Target: a density of 4.84 g/cm³ for GaAlN2 (P-4m2), within 0.01 g/cm³. Variable: biaxial strain in the (001) plane. Method: PET-MAD-S 1.6+D3(BJ) in UPET 0.3.1. The available settings are restricted to -2, -1, 0, +1 and +2 %.

The first run, at +1 %, gives 4.75 g/cm³. -1 % is chosen next because the value so far is too low and stretching a crystal usually lowers its density. It gives 4.84 g/cm³. This meets the target of 4.84 g/cm³ within the tolerance, and the search is complete after two runs.